The density of ZrHfSi2O8 (Amm2) as a function of pressure

At what pressure would the density of ZrHfSi2O8 (Amm2) reach 5.816 g/cm³, within 0.030 g/cm³? Calculations with PBE+D3(BJ) in VASP 6.6.1 were used to find out. Only a fixed set of settings was available for the simulations: 0, 1.5, 3 and 6 GPa.

The first run, at 3 GPa, gave 5.978 g/cm³.

With the current value too high, the search drew on a basic fact: pressure raises the density. Following it, the next run was made at 0 GPa and gave 5.655 g/cm³.

The last two runs, joined by a straight line, pointed to roughly 1.5 GPa. At 1.5 GPa, the closest setting on offer, the result was 5.834 g/cm³.

That was close enough to 5.816 g/cm³, and the search ended after three runs.